### Searching films that contain niobium for a given work function

The target is a work function of 3.98 eV, with a tolerance of 0.04 eV, among 12 films that contain niobium. Each candidate is calculated separately with PBEsol in VASP 6.6.1.

Earlier calculations give the mean nearest-neighbour distance for every candidate, listed below.

| candidate | crystal structure | film | mean nearest-neighbour distance (Å) |
|---|---|---|---|
| NbWC(11-20) | P3m1 | 4.6 Å | 2.071 |
| NbSi2B(11-20) | R3m | 7.8 Å | 2.210 |
| TaNbMo2(110) | Heusler | 9.0 Å | 2.706 |
| Hf3Ti2Nb4(100) | – | 7 Å, Nb at the surface | 2.757 |
| NbCrC(100) | P4/nmm | 6.2 Å | 1.998 |
| TiNbSi4(010) | Amm2 | 3.5 Å | 2.464 |
| NbSb2(110) | C2/m | 6.7 Å | 2.813 |
| TaNbC2(001) | – | 9 Å, Nb at the surface | 2.131 |
| ScNbSi2(100) | Pmn2_1 | 5.5 Å | 2.503 |
| TaNb3N4(11-20) | P-6m2 | 5.9 Å | 2.060 |
| NbCoSn(110) | half-Heusler | 4.2 Å | 2.380 |
| TiNbRu2(110) | P4/mmm | 4.3 Å | 2.545 |

Earlier results for films that contain niobium show that those with a larger mean nearest-neighbour distance mostly have a larger work function. That guides the choice of the next candidate.

The search begins with NbSb2(110), which gives 4.69 eV. That is too high, so the next pick has a smaller mean nearest-neighbour distance: NbSi2B(11-20), with 2.210 Å. It gives 4.39 eV. The result is above the target, so I moved to a crystal with a smaller mean nearest-neighbour distance, namely NbCrC(100) at 1.998 Å. It gives 3.95 eV. That is within the tolerance, so this crystal is the one being looked for.